Using LAMMPS with EAM, I looked for the strain along [100] under uniaxial stress at which the volume per atom of Ti2W5 (Fmmm) came to 16.408 Å³, allowing a deviation of 0.009 Å³. Only the settings -1, 0, +1 and +2 % were available for runs, so I could not check anything in between.

The starting point was 0 %, and the run there gave 16.346 Å³. Since stretching a crystal usually gives it more volume and the current value was too low, the next run went to +2 %. That run gave 16.463 Å³.

The last two runs, joined by a straight line, pointed to about +1.1 %. The closest setting I could use was +1 %, and it gave 16.405 Å³. The result was within the tolerance, which ended the search after three runs.